We search 9 crystals of space group Cc for a maximum zone-centre phonon frequency without LO shift of 735 cm⁻¹, within 10 cm⁻¹, calculating one candidate after another with SevenNet-0+D3(BJ) as implemented in SevenNet.

From earlier calculations, we have the following values of mean nearest-neighbour distance for the candidates.

| candidate | mean nearest-neighbour distance (Å) |
|---|---|
| TiSiN2O | 1.71 |
| HfSiN2O | 1.72 |
| Lu4NbInO10 | 2.02 |
| AlGaInN3 | 1.95 |
| BaSeS | 2.60 |
| ZrSiN2O | 1.74 |
| ScAlGaN3 | 1.93 |
| SiSnN2O | 1.74 |
| Lu4NbGaO10 | 1.96 |

Among crystals of space group Cc, earlier results indicate that the mean nearest-neighbour distance and the maximum zone-centre phonon frequency without LO shift tend to move in opposite directions. This is used to guide the choice.

The first candidate is ZrSiN2O, with a maximum zone-centre phonon frequency without LO shift of 989 cm⁻¹. With the result above the target, we try Lu4NbInO10, whose mean nearest-neighbour distance of 2.02 Å is larger. Its result is 860 cm⁻¹. Since the result is above the target, the next candidate should have a larger mean nearest-neighbour distance. We pick BaSeS (2.60 Å), which gives 300 cm⁻¹. No untried candidate has a mean nearest-neighbour distance between 2.02 Å and 2.60 Å, which is where the results so far and the search rule place the wanted crystal. The search therefore ends here without a hit, with Lu4NbInO10 closest at 860 cm⁻¹.